Biaxial strain in the (010) plane as a handle on the strain normal to the plane of Sb4Te5Se (Cm)

Which biaxial strain in the (010) plane gives Sb4Te5Se (Cm) a strain normal to the plane of 1.384 %, within 0.100 %? Calculations with SevenNet-0+D3(BJ) in SevenNet will tell us. The runs available to us cover -1, -0.5, +0.5 and +1 %, and nothing in between.

We start at +0.5 % and get -0.682 %.

We are too low at this point. The physics helps here: a crystal that is stretched in a plane usually gets thinner across it. So we move to -0.5 %, and that gives 0.696 %.

Drawing a straight line through these two points, the target falls at roughly -1.00 %. We go to -1 %, the closest setting we can use, and get 1.385 %.

And that does it. At -1 % the value is 1.385 %, close enough to 1.384 %, and it took three runs.